# Searching among crystals that contain zinc for a given effective hole mass

We look among 9 crystals that contain zinc for one with an effective hole mass of 0.20 mₑ, within 0.03 mₑ. The candidates are calculated one after the other with mBJ, using VASP 6.6.1. The crystal structures had been relaxed beforehand with another method, r2SCAN.

Previous calculations provide the band gap of each candidate, and the table below gathers them together.

| candidate | structure | band gap (eV) |
|---|---|---|
| MgZnS2 | Cm | 4.40 |
| Mg3Zn2CdTe6 | Pm | 2.32 |
| ZrZnCu2Se3S | P1 | 1.12 |
| ZnS | wurtzite | 3.84 |
| MgZnCdO3 | Cm | 2.51 |
| ZnCd2HgS4 | Pm | 1.95 |
| MgSc4ZnO8 | F-43m | 5.05 |
| ZnCdSn2As2P2 | P1 | 0.91 |
| Zn3HgSeS3 | R3m | 2.24 |

Among crystals that contain zinc, a larger band gap has mostly gone together with a larger effective hole mass in earlier results, and this is used to choose among the candidates.

The search begins with Zn3HgSeS3, for which the calculation gives 0.50 mₑ. As the result lies above the target, the next choice is ZnCdSn2As2P2, with a smaller band gap of 0.91 eV. It gives 0.20 mₑ. This crystal meets the requirement, and the search is complete.